**Matching a required mean nearest-neighbour distance within a set of crystals that contain tantalum**

Which of 13 crystals that contain tantalum has a mean nearest-neighbour distance of 2.1797 Å, within 0.0300 Å? Candidates were calculated one at a time using r2SCAN in the unnamed plane-wave code.

The mean atomic mass was known for each candidate in advance:

\begin{tabular}{lrr}
\hline
candidate & structure & mean atomic mass (u) \\
\hline
TaNbTeSe7 & P1 & 95.43 \\
Zr2Hf2TaNbN6 & Amm2 & 74.78 \\
TaP2 & P6/mmm & 80.97 \\
TaGeSnC & Pmm2 & 96.08 \\
SrCaTa2O6 & P4/mmm & 58.56 \\
Ta2NbVO10 & Pmm2 & 47.55 \\
Ta4Si3Ge & Pmmm & 110.09 \\
TaW2 & I4/mmm & 182.88 \\
TaPd & R-3m & 143.69 \\
TiTa3 & Fm-3m & 147.68 \\
HfTa2C3 & Immm & 96.07 \\
Na2TaNbO6 & P4/mmm & 41.58 \\
Ta2Al5Rh & P4/mmm & 74.97 \\
\hline
\end{tabular}

Previous results for crystals that contain tantalum had shown that a higher mean atomic mass was mostly accompanied by a larger mean nearest-neighbour distance, and the next pick was based on this.

1. The first candidate was Na2TaNbO6, with a mean nearest-neighbour distance of 2.1352 Å.
2. With the result too low, the search moved to a higher mean atomic mass: Ta2NbVO10 (47.55 u), which gave 1.8752 Å.
3. Against expectation from the mean atomic mass, the result for Ta2NbVO10 moved away from the target. The search was continued. Since the value fell short of the target, TaP2 was chosen for its higher mean atomic mass of 80.97 u. The result was 2.5348 Å.
4. A straight-line estimate through the two latest results pointed to a mean atomic mass near 62.98 u. Among the candidates left, SrCaTa2O6 (58.56 u) was closest. Its result was 2.1659 Å.

This crystal satisfied the criterion, and the search was closed.